Of 13 crystals that contain iridium, which reaches a formation energy of −0.84 eV/atom, within 0.05 eV/atom? Calculations with PBE in CP2K 2026.2 answer this, one candidate at a time. Earlier calculations give the volume per atom for each candidate, as follows.

```
candidate    structure  volume per atom (Å³)
PtIrSi2           Pmm2                14.370
AuIr           WC type                16.103
IrWO4             Pmmm                11.170
PdIr3Si2Ge2         Pm                15.441
Al4NiPtIrRu       Pmmm                13.458
CaIrO3            Cmcm                11.620
PtIr3Si3Ge          Pm                15.052
Ir3Te5Se            Cm                24.375
NiPtIr2Si4          Pm                14.231
NiIrSi2         Pmn2_1                13.469
PdIrSi2         Pmn2_1                14.727
CuIr2P2I2        F-43m                23.331
Al4CuIr           Cmmm                16.897
```

The choice is guided by earlier results for crystals that contain iridium: a larger volume per atom usually comes with a higher formation energy.

1. The first candidate is NiIrSi2, with a formation energy of −0.59 eV/atom.
2. The value lies above the target, so CaIrO3 is chosen for its smaller volume per atom, 11.620 Å³. It yields −1.68 eV/atom.
3. Following a linear estimate, the target should lie at a volume per atom of about 13.045 Å³. No remaining crystal is closer to this than Al4NiPtIrRu, at 13.458 Å³. Its result is −0.82 eV/atom.

This meets the target within the tolerance, so the search ends here with this crystal.